# Choice of strain along [010] under uniaxial stress to reach a specified volume per atom for Ba4Ti3O10 (Cmce)

Using SevenNet with SevenNet-l3i5, a series of runs is made to locate the strain along [010] under uniaxial stress at which the volume per atom of Ba4Ti3O10 (Cmce) matches 14.188 Å³ to within 0.010 Å³. Calculations can be run only at the following settings: -2.25, -1.5, -0.75 and 0 %.

The first run, at −1.5 %, gives 14.255 Å³. It is known that stretching a crystal usually gives it more volume. With the present value too high, the search therefore moves to −2.25 %, which returns 14.188 Å³. This falls within tolerance, so the search is complete after two runs.